**Dependence of the phonon-limited resistivity at 300 K of TiN (rock salt) on strain along [001] under uniaxial stress**

The aim is the strain along [001] under uniaxial stress that brings the phonon-limited resistivity at 300 K of TiN (rock salt) to 16.06 μΩ cm within 0.20 μΩ cm. The calculations use PBEsol in the unnamed code. Calculations are available only at 0, +1.2, +2.4 and +3.6 %.

At +1.2 %, the first calculation yields 14.96 μΩ cm. The result lies below the target. To establish the direction, a second run at +2.4 % is needed, and it gives 16.01 μΩ cm. This value falls within the tolerance, and no further runs are needed.